Calculations with VASP at the r2SCAN level are applied to 8 crystals that contain sulfur, one at a time, to find a crystal whose Debye temperature is 156.1 K within 10.0 K. The mean nearest-neighbour distance of each candidate is known from earlier calculations and is listed in the following table.

| candidate | mean nearest-neighbour distance (Å) |
|---|---|
| BeSO4 (I-4) | 1.492 |
| GeSnS4 (I-4) | 2.257 |
| MgVS2 (C2/m) | 2.551 |
| Hg2SeS (P3m1) | 2.599 |
| FeS2 (Pnnm) | 2.213 |
| Pb4Te3S (Pm-3m) | 3.204 |
| Sr3SiS (Imma) | 2.951 |
| Be2Cd3Se4S (I-4m2) | 2.440 |

Among crystals that contain sulfur, earlier results indicate that a larger mean nearest-neighbour distance mostly goes together with a lower Debye temperature, which served as a guide in selecting the next candidate.

The search starts with BeSO4, for which the calculation gives 549.8 K. Too high a result leads next to Be2Cd3Se4S, whose mean nearest-neighbour distance of 2.440 Å is larger, and the calculation gives 252.2 K. On a linear estimate from the two latest results, the target corresponds to a mean nearest-neighbour distance of roughly 2.746 Å, so Hg2SeS (2.599 Å), the closest of those left, is calculated next and yields 149.2 K. This value matches the target of 156.1 K within the tolerance, so this crystal is the one sought.